## Selecting from crystals that contain calcium by maximum zone-centre phonon frequency without LO shift

Among 14 crystals that contain calcium, we look for a maximum zone-centre phonon frequency without LO shift of 239.5 cm⁻¹ within 10.0 cm⁻¹, computing each candidate with PET-MAD-S 1.6 in UPET. Earlier calculations give the volume per atom for every candidate, as the following table shows.

| candidate | volume per atom (Å³) |
|---|---|
| CaZn2P2 (P-3m1) | 19.0 |
| CaIF (P4/nmm) | 24.2 |
| Ca2Y2P2C (P-6m2) | 24.7 |
| CaAg2S2 (P-3m1) | 20.9 |
| CaMgHN (I-4m2) | 13.2 |
| SrCa2F6 (P-3m1) | 14.4 |
| CaWS4 (I4_1/a) | 24.1 |
| Ca3GeSe4 (Pm-3m) | 25.5 |
| CaLiGa2 (F-43m) | 18.9 |
| CaPt (P2_13) | 21.7 |
| Ca3Ag3BiP2 (P-6) | 22.0 |
| Ca4NbBiS8 (C2/m) | 25.3 |
| CaZnO2 (P-4m2) | 13.0 |
| Ca3PI3 (Pm-3m) | 33.6 |

Among crystals that contain calcium, a larger volume per atom has mostly gone together with a lower maximum zone-centre phonon frequency without LO shift in earlier results, and the search makes use of this.

1. For SrCa2F6, the first candidate, we obtain a maximum zone-centre phonon frequency without LO shift of 386.2 cm⁻¹.
2. This is too high, so we take a crystal with a larger volume per atom next: CaLiGa2, whose volume per atom is 18.9 Å³. It gives 292.4 cm⁻¹.
3. The last two results define a line that meets the target at a volume per atom of roughly 21.4 Å³. We choose CaPt, with 21.7 Å³, and get 227.5 cm⁻¹.
4. From a linear estimate through the last two points, the target lies at a volume per atom of about 21.2 Å³. CaAg2S2, at 20.9 Å³, comes closest and returns 245.5 cm⁻¹.

The value meets the target of 239.5 cm⁻¹ within the tolerance, so this crystal is the one we want.